### Selecting a crystal from the crystals that contain zinc by its effective electron mass

Among 9 crystals that contain zinc, we searched for one with an effective electron mass of 0.199 mₑ, within 0.008 mₑ, calculating one candidate at a time with GPAW at the PBEsol level.

The band gap of each candidate is known from earlier calculations and is listed in the following table.

```
candidate              band gap (eV)
ZnCd3F8 (Cmmm)                   2.7
Mg3ZnGe2O8 (P-3m1)               2.7
Li2Zn2AsP (P-4m2)                0.8
Zn3CdP8 (C222)                   0.8
Zn4TeSeS2 (Pmm2)                 1.2
LiZnAs (half-Heusler)            0.7
Mg3ZnS3O (Amm2)                  2.2
MgZn2S3 (Imm2)                   2.4
Mg5Zn3TeSeS6 (Cm)                1.3
```

In earlier results for crystals that contain zinc, crystals with a larger band gap mostly had a larger effective electron mass as well, which guides the selection here.

For the first candidate, LiZnAs, the calculation gives 0.052 mₑ. As the result is too low, Mg3ZnS3O was taken next because of its larger band gap, 2.2 eV, and it gives 0.259 mₑ. As the result is too high, Mg5Zn3TeSeS6 was taken next because of its smaller band gap, 1.3 eV, and it gives 0.202 mₑ. With this result, the search has found the crystal it was looking for, after three runs.